### Adjusting the pressure to reach a target lattice parameter c in NiIr11 (P-6m2)

The question was at which pressure the lattice parameter c of NiIr11 (P-6m2) comes to 26.4174 Å, within 0.0080 Å. I answered it by calculations with PBE in the unnamed plane-wave code. The calculations can only be carried out at 0, 2, 4 and 6 GPa, so the answer is limited to these settings.

A first run at 0 GPa gave a value of 26.4729 Å. It is known that pressure usually shortens the lattice parameters. As the value was too high, the next run used 4 GPa, and the result was 26.3675 Å. On a straight line through the two latest runs, the target falls at about 2.1 GPa. The run at 2 GPa, the closest available, gave 26.4192 Å. As this is within the tolerance, no further runs were needed. The search took three runs in total.

I have collected all of these runs in the following table, in chronological order.

| pressure (GPa) | c (Å) |
|---|---|
| 0 | 26.4729 |
| 4 | 26.3675 |
| 2 | 26.4192 |